## SiC (zinc blende): setting the minimum direct gap by strain along [110] under uniaxial stress

At which strain along [110] under uniaxial stress does the minimum direct gap of SiC (zinc blende) reach 6.710 eV, within 0.010 eV? We answer this with PBE0 calculations in PySCF. Before these calculations, all structures had been relaxed with PBEsol. Settings available for runs: -2.4, -1.6, -0.8 and 0 %. Intermediate values are not covered.

The search begins at -0.8 %, with a result of 6.633 eV. The value is too low. With a single point the direction is unclear, so we try -2.4 %, which gives 6.450 eV. The last two runs, joined by a straight line, point to about -0.13 %. The closest setting we can use is 0 %, giving 6.709 eV. This matches the target of 6.710 eV within tolerance. The search stops after three runs.